Strain along [110] under uniaxial stress needed for a given transverse strain in LiZnAs (half-Heusler)

Search over strain along [110] under uniaxial stress for LiZnAs (half-Heusler). Target transverse strain: -0.19 % ± 0.04 %. Method PBEsol, program VASP 6.6.1. The grid of settings is fixed at -2, -1, +1 and +2 %, so every run has to use one of these.

The first calculation, at -2 %, returns 0.41 %. Current result: too high. Because a crystal that is stretched in one direction usually shrinks across it, -1 % is the setting to try next. The run gives 0.20 %. The last two runs put the target at about +0.9 % on a straight line. The closest setting, +1 %, gives -0.19 %. This result is close enough to -0.19 %, and the search ends.